Which of 14 crystals of three elements has an effective hole mass of 0.459 mₑ, to within 0.040 mₑ? The effective hole mass is calculated for one candidate after another with PBEsol in the unnamed plane-wave code.

Listed here is minimum direct gap for the candidates, as found in earlier calculations.

```
candidate             minimum direct gap (eV)
Si3Ge3N8 (Pm)                             3.3
Be4CdTe5 (I-4m2)                          1.6
Cd4HgS5 (I-4)                             0.7
NbAlO4 (Pbcn)                             2.9
Zn2Cd3Te5 (R3m)                           0.7
AlGa5P6 (Cm)                              1.7
Al3As2P (Cmc2_1)                          1.9
Cu2ICl (P3m1)                             0.4
Na2PbO2 (P2_12_12_1)                      2.3
CdSiO3 (Imm2)                             1.6
Mg2AsN3 (Cmc2_1)                          2.8
Mg5TeSe4 (I-4m2)                          2.0
LiGaTe2 (I-42d)                           1.7
Y4InN5 (R-3m)                             1.1
```

Among crystals of three elements, a larger minimum direct gap has mostly gone with a larger effective hole mass in earlier results, and the choice here follows this. A first calculation on Na2PbO2 yields 1.048 mₑ. Since the result is above the target, Y4InN5 is chosen next for its smaller minimum direct gap of 1.1 eV. Its result is 0.446 mₑ. That matches 0.459 mₑ closely enough, so the search stops after two runs.